### Search for the strain along [001] under uniaxial stress that gives CoNiSi4 (P4/mmm) a target transverse strain

The question is at which strain along [001] under uniaxial stress the transverse strain of CoNiSi4 (P4/mmm) reaches -0.700 %, within 0.080 %. Calculations with PBE in VASP answer it. Runs are possible only at the following settings: -2, -1, +1 and +2 %.

The first run is made at -1 %. It gives 0.395 %. The current value is too high. It is known that a crystal that is stretched in one direction usually shrinks across it. The next setting is chosen on that basis. The run uses +1 %. It gives -0.383 %. By a straight line through the last two points, the target lies near +1.8 %. +2 % is the nearest setting available. It yields -0.739 %. The setting +2 % gives -0.739 %. The target is met after three runs.